### Biaxial strain in the (0001) plane required for a target minimum direct gap in Cd2SeS (P3m1)

The aim was a minimum direct gap of 0.439 eV for Cd2SeS (P3m1), with a tolerance of 0.010 eV, reached by varying the biaxial strain in the (0001) plane. All runs were done in VASP 6.6.1 at the PBEsol level. Runs were available for -4.5, -3, -1.5 and 0 %, and only for these.

The search began at 0 %, which gave 0.660 eV. Next came -1.5 %, which gave 0.615 eV. It was chosen because the first run, made at an extreme setting, had given a value that was too high, leaving settings on one side only. The direction was right but the target was not yet reached, so a run at -4.5 % followed, giving 0.436 eV. Since this met the target within the tolerance, the search was complete after three runs.